The task: find, among 10 crystals that contain lithium, a crystal whose minimum direct gap comes within 0.20 eV of 5.49 eV. Elk 10.4.9 computes one candidate after the other with LDA. A prior relaxation with PBEsol fixes the crystal structures used here.

The mean atomic mass of every candidate is already known, as the table below lists.

| candidate | structure | mean atomic mass (u) |
|---|---|---|
| LiCdP | half-Heusler | 50.11 |
| Na2LiInF6 | Fm-3m | 28.17 |
| Li2SnN2 | P-3m1 | 32.12 |
| LiAlO2 | R-3m | 16.48 |
| Li2Se | antifluorite | 30.95 |
| LiAuCl2 | P4/mmm | 68.70 |
| LiAgTe | half-Heusler | 80.80 |
| Li2S | antifluorite | 15.31 |
| LiZnP | half-Heusler | 34.43 |
| Li2O | antifluorite | 9.96 |

In earlier results for crystals that contain lithium, candidates whose mean atomic mass is higher mostly have a minimum direct gap that is smaller. This guides which one the search tries.

1. The first candidate is Li2SnN2, and its minimum direct gap comes out at 2.29 eV.
2. Since the value lies below the target, we choose Li2O for its lower mean atomic mass, 9.96 u. Its result is 5.40 eV.

That matches the target of 5.49 eV, and the search ends after two runs.